Using LDA in CP2K 2026.2, I searched for the biaxial strain in the (110) plane at which ZrGeO4 (I-4m2) has a mean nearest-neighbour distance of 1.9001 Å, with a tolerance of 0.0020 Å. In practice, runs were possible at the following settings and no others: -1.5, 0, +1.5 and +3 %.

The first run, at +3 %, gives 1.9308 Å. It is known that stretching a crystal usually moves its atoms apart. As the result up to this point was too high, this pointed towards 0 %, which gave 1.9086 Å. A straight line through the last two runs reaches the target at about -1.1 %. The nearest available setting is -1.5 %, which gives 1.8990 Å. This lies close enough to the target of 1.9001 Å, and the search was therefore stopped after three runs.